Finding the biaxial strain in the (0001) plane at which ZrHf4NbN6 (P3m1) has the desired strain normal to the plane

This search concerns ZrHf4NbN6 (P3m1): which biaxial strain in the (0001) plane brings its strain normal to the plane to -1.6 %, within 0.3 %? Each run is a calculation with PBE in VASP. Only the settings -3, -1.5, +1.5 and +3 % are available for runs.

At +3 %, the first calculation yields -2.7 %.

It is known that a crystal that is stretched in a plane usually gets thinner across it. With the current value too low, this points to +1.5 % as the next setting, which gives -1.4 %.

This value meets the tolerance, and no further runs are needed.

An interpolation between the runs places the exact target of -1.6 % at about +1.73 %.